Using PBEsol in VASP 6.6.1, we calculate the density of states near the Fermi level of MgRh (CsCl type) at several settings of the thickness of a film with (110) faces, looking for the one that gives 0.821 states/eV per atom within 0.010 states/eV per atom. Runs are available at 6.5, 8.7, 10.9 and 13.1 Å and at no other settings.

Starting at 6.5 Å, the calculation returns 0.995 states/eV per atom. The value from the first run, made at the end of the range, is too high. The remaining settings all lie on one side, so 10.9 Å comes next. It yields 0.816 states/eV per atom. This result is close enough to the target, so the search stops after two runs.